This experiment searches 8 films with (110) faces for an ionisation energy of 5.381 eV, allowing 0.090 eV either way. Each candidate is calculated separately with PBEsol, using GPAW 26.7.0 with local orbitals. Structural relaxation was not part of these runs. It had been done before, with r2SCAN.

Before the search starts, the band gap of the candidates is already available from earlier calculations. The values are collected here.

```
candidate      crystal structure              film  band gap (eV)
SiO2(110)                 C222_1            13.1 Å           2.17
SnPbTe2(110)              P4/mmm             6.4 Å           0.84
Ba2YNbO6(110)              Fm-3m             9.0 Å           2.21
MgGeP2(110)                I-42d             4.1 Å           1.38
CdGeP2(110)                I-42d             6.1 Å           0.63
SiGe(110)            zinc blende  15.7 Å, H-capped           0.87
BAs(110)             zinc blende            15.2 Å           0.30
Ta2O5(110)                  C2/c             9.1 Å           2.89
```

A guide for the search comes from earlier results for films with (110) faces. Within this group, a larger band gap mostly goes with a higher ionisation energy.

BAs(110) is calculated first, and its ionisation energy is 5.002 eV.

The value is too low, so the search turns to a larger band gap: CdGeP2(110), at 0.63 eV, gives 5.369 eV.

This value satisfies the tolerance, and the search among the crystals stops with this one.